## Finding the pressure at which In (I4/mmm) reaches a chosen density

Calculations with PBEsol in the unnamed code are used to find out which pressure brings the density of In (I4/mmm) to 7.442 g/cm³, to within 0.010 g/cm³. Only a fixed set of settings is available for the runs, namely 0, 0.5, 1 and 1.5 GPa.

The search starts at 1 GPa, where the result is 7.610 g/cm³. At this stage the value is too high. Since pressure raises the density, the search moved to 0.5 GPa, and the calculation there gave 7.531 g/cm³.

The last two results suggest, using a straight line, that the target lies at about -0.06 GPa. The run at 0 GPa, the nearest available setting, gives 7.449 g/cm³. With this value inside the tolerance, the search is finished.

The table below lists all the runs described above, in the order in which they were made.

| pressure (GPa) | density (g/cm³) |
|---|---|
| 1 | 7.610 |
| 0.5 | 7.531 |
| 0 | 7.449 |